Using PBE+D3(BJ) in SIESTA, the band gap of 14 crystals of three elements is calculated one candidate at a time until one lies within 0.100 eV of 3.278 eV.

The volume per atom of each candidate, known from earlier calculations, is listed below.

| candidate | volume per atom (Å³) |
|---|---|
| MgZn3O4 (Cm) | 12.14 |
| GaInSb2 (P3m1) | 32.40 |
| Sn3Se5S (R3) | 25.41 |
| Hg4TeSe3 (P-43m) | 30.96 |
| In4As3P (R3m) | 28.31 |
| Al4As3P (Pm) | 22.49 |
| MgZn7O8 (Cm) | 12.05 |
| Mg3ZnO4 (Cmmm) | 9.57 |
| Na2Cd3Te4 (P-43m) | 33.03 |
| AlIn2P3 (I-4m2) | 23.93 |
| Ca2ZnF6 (Immm) | 12.72 |
| LaAsO4 (I4_1/amd) | 15.32 |
| Mg2BiCl (R3m) | 26.18 |
| Mg3Zn2O5 (Immm) | 9.59 |

Among crystals of three elements, a larger volume per atom has mostly gone with a smaller band gap in earlier results, and the search uses this as a guide.

The first candidate is MgZn3O4, with a band gap of 1.516 eV. The value is too low, so we turn to Mg3ZnO4, whose volume per atom is smaller at 9.57 Å³. Its result is 3.345 eV. This result lies within the tolerance, so this crystal is the one looked for.